Here is the search for a band gap of 4.3 eV, within 0.2 eV, among 8 crystals that contain germanium. Each candidate was calculated in turn with r2SCAN in GPAW 26.7.0. Each candidate's mean atomic mass was known in advance:

```
candidate,mean atomic mass (u)
GeC (wurtzite),42.3
Ge2SnS3 (P4/mmm),60.0
GeO2 (C2/c),34.9
CrGe2Se2S (Immm),64.5
SiGeS4O12 (P-1),23.4
ZrGe5Pb4 (I-4),128.3
GeSnSb4Te8 (P2/m),121.4
SiGe2 (I4_1/amd),57.8
```

For crystals that contain germanium, previous results suggest that the mean atomic mass and the band gap mostly move in opposite directions. Candidates with a higher mean atomic mass should therefore have a smaller band gap, and I chose on that basis. I started with GeC, which gave 2.7 eV. Too low, so I picked SiGeS4O12, whose mean atomic mass of 23.4 u is lower. Its result was 4.6 eV. A straight line through the last two results puts the target at a mean atomic mass of about 26.4 u. Of the candidates left, GeO2 comes nearest (34.9 u), and it gave 4.3 eV. This one fits, and the search ended after three runs.